This protocol describes a search for the pressure at which the density of ScTaO4 (Cmc2_1) equals 6.132 g/cm³ within 0.040 g/cm³. All runs use SevenNet-l3i5 in SevenNet. Each run must use one of the settings 0, 5, 10 and 15 GPa. Other settings are not available.

We start at 15 GPa and obtain 6.920 g/cm³.
Known from physics: pressure raises the density. With the current value too high, the search moves to 10 GPa and obtains 6.681 g/cm³.
A straight line through the two latest points gives about -1.5 GPa. We run the nearest available setting, 0 GPa, and get 6.125 g/cm³.
The result is within the tolerance, which completes the search. In total we made three runs.